Which of the crystals that contain tungsten has the wanted density of states near the Fermi level

Let's find which of 12 crystals that contain tungsten reaches a density of states near the Fermi level of 0.29 states/eV per atom, within 0.02 states/eV per atom. The density of states near the Fermi level of each candidate comes from optB88-vdW in SIESTA, one at a time. We took the structures as relaxed with r2SCAN and then ran the calculations on them.

The table gives the mean atomic mass for each candidate, which we have already.

```
candidate,structure,mean atomic mass (u)
AlCuW,Imma,91.5
VWN2,Pmma,65.7
ZrWC2,P-6m2,74.8
TiVWSi6,P2,50.1
HfTiWSi6,P2,64.3
WMoN2,Pmma,77.0
ZrWSi2,P-6m2,82.8
Pd3Rh5W,Imm2,113.1
Nb4W3Mo,Pm,127.4
Ta3WMo2,P4/mmm,153.1
Ta2NbW2C5,C2/m,88.3
ZrWN2,Pmma,75.8
```

Among crystals that contain tungsten, a higher mean atomic mass has mostly gone with a higher density of states near the Fermi level in earlier results, so we can use the mean atomic mass as a guide.

For the first run we take Nb4W3Mo and get 0.61 states/eV per atom. Since that's too high, we look for a lower mean atomic mass. For Ta2NbW2C5 the mean atomic mass is 88.3 u, and the result is 0.41 states/eV per atom. Using a straight line through the two latest results, we'd want a mean atomic mass of about 64.8 u. Among those left, HfTiWSi6 is nearest at 64.3 u, and its result is 0.25 states/eV per atom. A straight line through the last two results puts the target at a mean atomic mass of about 70.3 u. Of the crystals left, ZrWC2 comes nearest with 74.8 u, and it gives 0.18 states/eV per atom. The rule of thumb doesn't hold for ZrWC2: the result got further from the target, so other things matter besides the mean atomic mass. We're under the target, so the next candidate should have a higher mean atomic mass. ZrWSi2 has 82.8 u, and it comes out at 0.78 states/eV per atom. The linear estimate says a mean atomic mass of about 76.3 u. The best match left is ZrWN2, with 75.8 u, and it comes out at 0.29 states/eV per atom. That meets the target of 0.29 states/eV per atom within the tolerance, so this crystal is the answer. The search took six runs.